**Screening crystals of two elements for a target density**

This search covers 13 crystals of two elements. The target density is 4.68 g/cm³, within 0.20 g/cm³. Candidates are calculated one after the other with PBEsol in the unnamed code. The table gives the known mean atomic mass of each candidate.

| candidate | structure | mean atomic mass (u) |
|---|---|---|
| LaP | CsCl type | 84.94 |
| NiGe | P4/mmm | 65.66 |
| Hf2Si3 | P1 | 88.25 |
| ScIr3 | Cu3Au type | 155.40 |
| MgMo | R-3m | 60.13 |
| HCl | I4/mmm | 18.23 |
| MgF | I4/mmm | 21.65 |
| PbF2 | fluorite | 81.73 |
| Nb5Si3 | P6_3/mcm | 68.60 |
| ZrB | zinc blende | 51.02 |
| Ti3O4 | Amm2 | 29.66 |
| GaSb3 | I4/mmm | 108.75 |
| TiS | CsCl type | 39.96 |

For crystals of two elements, earlier results link mean atomic mass and density. A higher mean atomic mass mostly comes with a higher density. The choice below follows this.

The first candidate, LaP, gives 6.11 g/cm³. Above the target. Next candidate: Nb5Si3, with a lower mean atomic mass of 68.60 u. Result: 7.15 g/cm³. Nb5Si3 moved the value away from the target, against the rule of thumb. The mean atomic mass alone does not decide the result. The search continues. We are above the target, which points to a lower mean atomic mass. The next candidate is TiS, with a mean atomic mass of 39.96 u, and it gives 4.87 g/cm³. This crystal is the one sought. The search ends.